In this part I wanted to find out which of 11 crystals that contain gold has a density of 6.58 g/cm³, within 0.20 g/cm³. I calculated the density for one candidate at a time with PBEsol in VASP 6.6.1.

The table below lists the mean atomic mass of each candidate, which was already known.

```
candidate    structure  mean atomic mass (u)
NdYAu2Bi4         P4mm                182.88
AgAu3Se2          R-3m                142.79
InAuP2             R3m                 93.43
Li3Au       Cu3Au type                 54.45
Li2AuAsSe4       P-42m                 75.21
AgAuSn6Bi2          P2                143.51
NaAuTe4           P2/c                121.73
LiAuSe          P4/mmm                 94.29
LiAuB2C2          Imm2                 41.59
AgAu5Pt6          I4mm                188.60
InAuSeO           P4mm                101.69
```

I chose the next candidate based on earlier results for crystals that contain gold, where a higher mean atomic mass usually comes with a higher density. The search started with AgAuSn6Bi2, whose density turned out to be 9.20 g/cm³. The value was too high. I therefore picked NaAuTe4, with a lower mean atomic mass of 121.73 u, and got 6.56 g/cm³. I took this crystal as the answer, having made two runs.